This section searches 11 crystals of four elements for one with an effective hole mass of 0.56 mₑ, within 0.06 mₑ, calculating one candidate at a time with LDA in SIESTA. All calculations use structures relaxed beforehand with PBE. Known values of minimum direct gap, from earlier calculations, are collected in the table below for all candidates.

<table>
<tr><th>candidate</th><th>structure</th><th>minimum direct gap (eV)</th></tr>
<tr><td>CdSi2SnO7</td><td>C2</td><td>2.6</td></tr>
<tr><td>TaPb2BiO6</td><td>Fm-3m</td><td>1.1</td></tr>
<tr><td>YSc2AlN4</td><td>Cm</td><td>1.2</td></tr>
<tr><td>YScAl2N4</td><td>Pmm2</td><td>0.8</td></tr>
<tr><td>ScAlIn2N4</td><td>Pm</td><td>1.2</td></tr>
<tr><td>TaNbAg2O6</td><td>R3</td><td>2.0</td></tr>
<tr><td>Zn3Cd2SeS4</td><td>R3m</td><td>1.2</td></tr>
<tr><td>HgSnPb4Se6</td><td>P-3m1</td><td>0.3</td></tr>
<tr><td>ZrHfPb2S6</td><td>Pmm2</td><td>1.1</td></tr>
<tr><td>TaNbH2O6</td><td>R3</td><td>2.8</td></tr>
<tr><td>Mg8Te3Se4S</td><td>P3m1</td><td>1.4</td></tr>
</table>

In earlier results for crystals of four elements, those with a larger minimum direct gap were mostly the ones with a larger effective hole mass. This is used to pick the next candidate.

Starting with HgSnPb4Se6, the calculation gives 0.23 mₑ.

For YScAl2N4, chosen for its larger minimum direct gap of 0.8 eV after a result that was too low, the calculation gives 0.41 mₑ.

This is too low, so a crystal with a larger minimum direct gap comes next: TaPb2BiO6, whose minimum direct gap is 1.1 eV. It gives 0.34 mₑ.

The result for TaPb2BiO6 moved away from the target, against the rule of thumb, so the minimum direct gap is not all that counts. The search continues. Since the result is too low, the next candidate has a larger minimum direct gap. YSc2AlN4, with 1.2 eV, gives 0.47 mₑ.

The next candidate, Mg8Te3Se4S, has a larger minimum direct gap (1.4 eV), as the last result was too low. It gives 0.53 mₑ.

That is close enough to 0.56 mₑ, so the search stops after five runs.